Question: at which biaxial strain in the (001) plane does the mean nearest-neighbour distance of NiPtW2 (Pmmm) reach 2.630 Å, within 0.001 Å? Answered with PBE calculations in the unnamed plane-wave code. Runs are limited to 0, +0.5, +1 and +1.5 %.

Initial setting +0.5 % gives 2.626 Å. The value is below the target, and the direction is not yet known. Second run at +1.5 % gives 2.615 Å.

From a linear estimate, the target lies at about +0.14 %. Running the nearest setting, 0 %: 2.631 Å. Result at 0 %: 2.631 Å, which meets the target.